The aim is to identify the biaxial strain in the (0001) plane for which the in-plane stress of SiPbAs2 (R3m) equals 0.271 GPa to within 0.060 GPa. This is addressed by calculations with MACE at the MACE-MPA-0+D3(BJ) level. Runs can be carried out at -1.5, -0.75, +0.75 and +1.5 % and at no other settings.

The initial run is performed at -1.5 % and gives -0.540 GPa.
It is known that more stretching needs more tensile stress. With the value so far too low, +0.75 % was therefore calculated next, giving 0.305 GPa.
The target value, 0.271 GPa, is thus reached within the tolerance, and the search was stopped.